Exercise: screening titanium vacancies by defect formation energy

Which of 13 titanium vacancies has a defect formation energy of 13.75 eV, within 0.50 eV? The defect formation energy is calculated with MACE-MPA-0 in MACE, one candidate at a time. We start from known values. The outward shift of the neighbours of each candidate has been calculated before, and the table shows the results.

| candidate | crystal structure | defect | mean outward shift of neighbours (Å) |
|---|---|---|---|
| HfTi2GeO8 | Pmmm | Ti vacancy (site 2 of 2), cell of 35 atoms | 0.2 |
| Ti3MoSi4 | Pm | Ti vacancy (site 1 of 3), cell of 31 atoms | -0.1 |
| TiNbSiGe | Cm | Ti vacancy, cell of 31 atoms | 0.0 |
| TiMoN2 | P6_3/mmc | Ti vacancy, cell of 31 atoms | 0.1 |
| TiTeS | – | Ti vacancy, sheet, cell of 35 atoms | 0.1 |
| Hf2Ti2CN3 | Pmm2 | Ti vacancy (next to 2 C and 4 N), cell of 31 atoms | 0.1 |
| La4Ti5Te3O24 | P1 | Ti vacancy (site 1 of 5), cell of 35 atoms | 0.2 |
| TiO2 | I4_1/amd | Ti vacancy, +2.4% biaxial strain in the (001) plane, cell of 23 atoms | 0.0 |
| Ti4Si7Ge | C2 | Ti vacancy (site 3 of 3), cell of 23 atoms | -0.1 |
| Ti2SiGe | P2/m | Ti vacancy, cell of 23 atoms | -0.1 |
| HfTi4N5 | R-3m | Ti vacancy (site 1 of 2), cell of 39 atoms | 0.1 |
| TiTaWC3 | Amm2 | Ti vacancy (site 1 of 2), cell of 23 atoms | 0.1 |
| Zr2TiN3 | P2/m | Ti vacancy, cell of 23 atoms | 0.1 |

We can be guided by a trend seen before in titanium vacancies: those with a larger outward shift of the neighbours mostly have a higher defect formation energy.

A calculation for the Ti vacancy in Zr2TiN3 comes first and yields 2.68 eV.

This is too low, so we turn to a crystal with a larger outward shift of the neighbours: the Ti vacancy in HfTi2GeO8, with 0.2 Å. It gives 14.06 eV.

This is the crystal we were looking for, so the search ends after two runs.